Ga (I-43d): finding the biaxial strain in the (111) plane that gives the wanted strain normal to the plane

The task: find the biaxial strain in the (111) plane at which Ga (I-43d) has a strain normal to the plane of -0.996 %, within 0.100 %. We use r2SCAN in GPAW 26.7.0 for each run. Pick from -1, -0.5, +0.5 and +1 %. Those are the only settings we can run.

First run: at +1 %, we get -1.661 %. With the value too low, we look to what we know: a crystal that is stretched in a plane usually gets thinner across it. This points to +0.5 %, which gives -0.933 %.

Good, that is within the tolerance. No more runs are needed. An interpolation between the runs puts exactly -0.996 % at roughly +0.543 %.